The task is to find, among 11 crystals of space group Fm-3m, one with a volume per atom of 44.723 Å³ ± 1.000 Å³. Candidates are calculated one after another with PBEsol in VASP 6.6.1.

The mean atomic mass of each candidate is already known and is listed below.

| candidate | mean atomic mass (u) |
|---|---|
| V3W | 84.17 |
| K2InBiI6 | 116.34 |
| ZrV3 | 61.01 |
| Na6I3N | 53.26 |
| Ca2HfSnO6 | 47.34 |
| Cs3SbBr6 | 99.99 |
| Sr2PrSbO6 | 53.39 |
| Zn7Mo | 69.20 |
| Sr2RuSnO6 | 49.10 |
| Sr2CrFeSe6 | 75.69 |
| NaLaTa2O6 | 61.98 |

Earlier results for crystals of space group Fm-3m show that those with a higher mean atomic mass mostly have a larger volume per atom. This guides the choice of the next candidate. K2InBiI6 is calculated first, and its volume per atom is 46.911 Å³. Since the value is too high, the next crystal should have a lower mean atomic mass. The choice is Cs3SbBr6, at 99.99 u, and it yields 45.145 Å³. This value satisfies the tolerance, and the search among the crystals stops with this one.